The biaxial strain in the (001) plane at which SrS (rock salt) reaches a target density

To find where the density of SrS (rock salt) equals 3.636 g/cm³ within 0.010 g/cm³, we vary the biaxial strain in the (001) plane and calculate each setting with PBE+D3(BJ) in CP2K. We compute this quantity only at -1.5, -0.75, 0, +0.75 and +1.5 %.

Starting at 0 %, we obtain a value of 3.683 g/cm³.

The value so far is too high. Since stretching a crystal usually lowers its density, the next run uses +1.5 %, which gives 3.589 g/cm³.

The straight line through the two most recent points crosses the target at roughly +0.75 %. Running at +0.75 %, as close as the settings allow, gives 3.636 g/cm³.

This result lies within the tolerance, and the search ends.